The question was which biaxial strain in the (001) plane gave LiFePO4 (Pnma) a volume per atom of 10.06 Å³, within 0.01 Å³. It was answered with calculations using PBEsol in VASP 6.6.1. The set of settings at which runs could be made was restricted to -1, -0.5, 0, +0.5 and +1 %.

A first calculation was made at 0 %. The result was 10.20 Å³.

The run left the value too high. As stretching a crystal usually gives it more volume, the setting was moved to −1 %, and the result was 10.06 Å³.

With the result within the tolerance around the target of 10.06 Å³, the search was complete after two runs.